# Search among crystals that contain indium for a specified band gap

Which of 14 crystals that contain indium has a band gap of 3.8 eV, within 0.1 eV, was determined by calculating the band gap of the candidates one by one with HSE06 in VASP. Below, the mean nearest-neighbour distance known from earlier calculations is tabulated for each of the candidates.

```
candidate,mean nearest-neighbour distance (Å)
V2GaInO8 (P-1),1.786
In3Ru (P4_2/mnm),2.664
Al5InSb6 (P3m1),2.687
Ga3InP4 (P-43m),2.397
AlInO2 (I4mm),1.981
In3As2P (I-4m2),2.604
MgIn2O4 (spinel),2.075
Sc2AlInN4 (P4mm),2.124
In2Ag2TeSe3 (C2),2.649
Al3Ga2InP6 (P3m1),2.382
Al5InAs6 (P3m1),2.473
AlGaIn3P5 (C222_1),2.463
In2AgAsSe2 (I-4m2),2.634
In6TeSe2S12 (I4/m),2.502
```

Among crystals that contain indium, a larger mean nearest-neighbour distance has been found in earlier results to go mostly with a smaller band gap, and the selection was guided accordingly.

The search was started with AlGaIn3P5, giving 2.0 eV. Since the value fell short of the target, AlInO2, with a smaller mean nearest-neighbour distance of 1.981 Å, was calculated next, yielding 3.4 eV. According to a linear estimate, the target corresponded to a mean nearest-neighbour distance of about 1.843 Å. The next candidate was V2GaInO8 (1.786 Å), which gave 3.7 eV. This crystal matches the target of 3.8 eV within the tolerance and was accordingly taken as the result of the search.